The aim was to find, among 8 crystals of space group P23, one whose lattice parameter a is 6.11 Å to within 0.02 Å, calculating candidates one after another with r2SCAN in VASP.

We already had the mean atomic mass of each candidate, listed here.

| candidate | mean atomic mass (u) |
|---|---|
| Na6AsPO8 | 23.24 |
| Ag6AsPO8 | 55.07 |
| Au6AsPO8 | 88.48 |
| Ag6SbAsO8 | 60.74 |
| Na6SbAsO8 | 28.91 |
| Cu6AsPO8 | 38.45 |
| Li6AsPO8 | 17.22 |
| Au6SbAsO8 | 94.16 |

Earlier results for crystals of space group P23 show that those with a higher mean atomic mass mostly have a larger lattice parameter a, which guides the choice among these candidates. Starting with Cu6AsPO8, we obtain 5.62 Å. As this falls short of the target, we moved to Au6AsPO8, a crystal with a higher mean atomic mass (88.48 u), which gives 6.13 Å. This lies within the tolerance around the target of 6.11 Å, so this crystal is the one sought, found after two runs.